The question was which of 11 crystals of space group I-4m2 reaches a formation energy of -0.9162 eV/atom within 0.1000 eV/atom, and we answered it by calculating one candidate at a time with PBEsol in VASP 6.6.1.

The volume per atom of every candidate is available from earlier calculations and is collected here.

```
candidate   volume per atom (Å³)
ZrSiGeSnO8                  11.3
CaLiGaP2                    18.0
LiTa2SbN4                   10.9
Zr2TiSiO8                   11.6
Bi2AsSeCl                   27.0
LaV2BiO8                    14.6
Cu2AgPt                     13.7
AlGa4As4N                   20.0
Cd2HgSeS2                   26.2
HfMoN                       13.1
TaAl2Ir                     15.1
```

In earlier results for crystals of space group I-4m2, the formation energy was mostly higher where the volume per atom was larger. The search uses this as a guide.

A first calculation for CaLiGaP2 yields a formation energy of -0.7257 eV/atom. Too high, so a smaller volume per atom was needed next. TaAl2Ir, with a volume per atom of 15.1 Å³, yields -0.4397 eV/atom. The result for TaAl2Ir moved away from the target, against the rule of thumb, so the volume per atom is clearly not all that counts. We continued the search nonetheless. Since the result is too high, we chose HfMoN, whose volume per atom is smaller at 13.1 Å³, and obtained -0.9138 eV/atom. That is close enough to the target, -0.9162 eV/atom, and the search ends with this crystal after three runs.